The aim was to identify the biaxial strain in the (11-20) plane at which Al2AsP (R3m) has a minimum direct gap of 2.079 eV, within 0.006 eV. To this end, AM05 calculations were carried out with ABINIT. The structures used here were obtained from a preceding relaxation with PBEsol. Runs can be performed only at the settings 0, +0.5, +1 and +1.5 %, and no intermediate values are accessible.

The search was started at 0 %, where 2.162 eV was found.

The first run sat at the edge of the available settings and exceeded the target. The search therefore moved inward to +0.5 %, where the result was 2.124 eV.

The target is reached at about +1.09 % according to a straight line through the last two results. At +1 %, the closest available setting, 2.083 eV was found.

The target of 2.079 eV is thus met within the tolerance, and the search was concluded after three runs.